**Picking one of the films with (010) faces by its surface energy**

Question: which of 12 films with (010) faces reaches a surface energy of 0.382 J/m², within 0.070 J/m²? Candidates are taken one by one and calculated with PET-OMat-S+D3(BJ) in UPET.

For each candidate, the mean nearest-neighbour distance is already available from earlier work. The table lists them.

```
candidate,crystal structure,film,mean nearest-neighbour distance (Å)
MgSiN2(010),Pna2_1,9.7 Å,1.793
MgSn2O3(010),P2_1/m,6.0 Å,2.075
Sc3InN4(010),C2/m,4.9 Å,2.170
Si3GeO8(010),Immm,9.1 Å,1.754
AlGaB2N4(010),Cm,4.2 Å,1.575
Li3Al2GaO6(010),C2/m,12.8 Å,1.915
AlB2AsP2(010),Imm2,6.9 Å,2.048
BaSbBr(010),Fdd2,12.8 Å,3.047
Ga6As5P(010),Cm,6.0 Å,2.422
Li2ScBiS4(010),C2/m,7.6 Å,2.427
Nb2AsP(010),Pc,14.5 Å,2.522
GaIn2SbAs2(010),Imm2,12.9 Å,2.571
```

In previous results for films with (010) faces, the surface energy is mostly lower when the mean nearest-neighbour distance is larger. That trend guides which candidate to try.

Candidate 1 is GaIn2SbAs2(010). The calculation gives 0.679 J/m². That is above the target, so the next candidate has a larger mean nearest-neighbour distance: BaSbBr(010), at 3.047 Å. It gives 0.385 J/m². That matches the target 0.382 J/m² within the tolerance, and the search ends after two runs.